Target: a mean nearest-neighbour distance of 2.853 Å for LaZn2 (P6/mmm), within 0.001 Å, set by shear strain between [1-100] and [0001]. Runs use PBE+D3 in CP2K. Calculations are available only at 0, +0.75, +1.5 and +2.25 %.

The first run, at 0 %, gives 2.860 Å. Since the first run, at an extreme setting, came out too high, only the settings on one side remain. Setting +1.5 % follows and gives 2.853 Å. The target 2.853 Å is met within the tolerance, which ends the search after two runs.